Finding a prescribed ionisation energy within sheets that contain platinum

Using PBE+D3(BJ) in GPAW 26.7.0, we calculate the ionisation energy of one candidate after another from 12 sheets that contain platinum until one comes within 0.06 eV of 6.94 eV. The following table shows the mean nearest-neighbour distance of the candidates, as found in earlier calculations.

```
candidate	form	mean nearest-neighbour distance (Å)
HfPt2S6	single layer	2.4243
PdPtS4	2 layers	2.3869
VPt2Se6	2 layers	2.4776
PtTe2	turned 180°, Te over Te	2.6854
PtSn2Se4S2	single layer	2.5423
PtSnS4	3 layers	2.4296
Pt2Se3S	single layer	2.4595
PtS2	parallel, S over S	2.3920
HfPtS4	2 layers	2.4322
Pt3Se4S2	single layer	2.4560
PtO2	parallel, O over O	2.0426
Pt2SnS6	2 layers	2.4160
```

For sheets that contain platinum, previous results indicate that the ionisation energy is mostly lower where the mean nearest-neighbour distance is larger. The search makes use of this when choosing the next crystal. The first candidate is PtS2, whose ionisation energy comes out as 6.03 eV. That is too low, so the next candidate is a crystal with a smaller mean nearest-neighbour distance: PtO2, whose mean nearest-neighbour distance is 2.0426 Å. It gives 6.90 eV. Since this agrees with 6.94 eV, the crystal sought has been found, after two runs.